### Screening minimum direct gaps of crystals that contain phosphorus

Search among 11 crystals that contain phosphorus for one with a minimum direct gap of 4.0 eV, with a tolerance of 0.1 eV. The minimum direct gap of each candidate is calculated in turn, with mBJ in VASP. Before these calculations, all crystal structures had been relaxed with PBE. Known mean atomic mass for all candidates:

<table>
<tr><th>candidate</th><th>structure</th><th>mean atomic mass (u)</th></tr>
<tr><td>AlP</td><td>zinc blende</td><td>29.0</td></tr>
<tr><td>GaP</td><td>zinc blende</td><td>50.3</td></tr>
<tr><td>Ga6SbAs4P</td><td>R3</td><td>72.6</td></tr>
<tr><td>InPS3</td><td>Immm</td><td>48.4</td></tr>
<tr><td>Ga4As3P</td><td>I-42m</td><td>66.8</td></tr>
<tr><td>BP</td><td>zinc blende</td><td>20.9</td></tr>
<tr><td>ZnSnAsP</td><td>I2_12_12_1</td><td>72.5</td></tr>
<tr><td>Si3P4</td><td>P6_3/m</td><td>29.7</td></tr>
<tr><td>AlIn3P4</td><td>Amm2</td><td>61.9</td></tr>
<tr><td>InP</td><td>zinc blende</td><td>72.9</td></tr>
<tr><td>Al3GaAs3P</td><td>R3m</td><td>50.8</td></tr>
</table>

Guiding the choice: in earlier results for crystals that contain phosphorus, those with a higher mean atomic mass mostly had a smaller minimum direct gap.

ZnSnAsP is calculated first and gives 1.0 eV. Since this falls short, a candidate with a lower mean atomic mass is chosen: AlP (29.0 u), which returns 4.0 eV. This is the crystal we were looking for, so the search stops here.